At what pressure does the volume per atom of GeSb2Se4 (I-4m2) reach 25.886 Å³, within 0.040 Å³? This is determined by calculations with PBE in GPAW 26.7.0. Runs may be made at 0, 0.5, 1 and 1.5 GPa. No other settings are possible.

The initial run at 0 GPa gives a value of 26.587 Å³. It is known that pressure lowers the volume per atom. With the current value too high, this points to 0.5 GPa as the next setting, which gives 26.332 Å³. A linear estimate through the two latest runs gives about 1.37 GPa. The run at the nearest setting, 1.5 GPa, yields 25.861 Å³. Since this is within the tolerance, the search is closed, having taken three runs in total.